Al2GaInO6 (P-3m1): setting the volume per atom by way of the strain along [0001] under uniaxial stress

Here the task is to find which strain along [0001] under uniaxial stress gives Al2GaInO6 (P-3m1) a volume per atom of 10.640 Å³, within 0.005 Å³, and CHGNet 0.3.0 calculations in the chgnet package do the work. We're limited here, because the only settings available for a run are 0, +0.75, +1.5 and +2.25 %.

First we try +0.75 %. That gives 10.604 Å³. The value so far is too low, and since stretching a crystal usually gives it more volume, the next setting to try is +1.5 %, which gives 10.642 Å³. So we have hit the target of 10.640 Å³ within the tolerance, and it took two runs in total.